Adjustment of biaxial strain in the (100) plane to set the density of SiGe2Sn (Pm)

This section determines, by SevenNet-0 calculations in SevenNet, the biaxial strain in the (100) plane that brings the density of SiGe2Sn (Pm) to 4.695 g/cm³ within 0.006 g/cm³. The set of permitted settings is restricted to -1.5, -0.75, 0, +0.75 and +1.5 %.

Run 1: at 0 %, result 4.753 g/cm³.

The setting +1.5 % is chosen next, since the value so far is too high and stretching a crystal usually lowers its density. The calculation at +1.5 % gives 4.697 g/cm³.

The result lies within the tolerance, so the search ends here.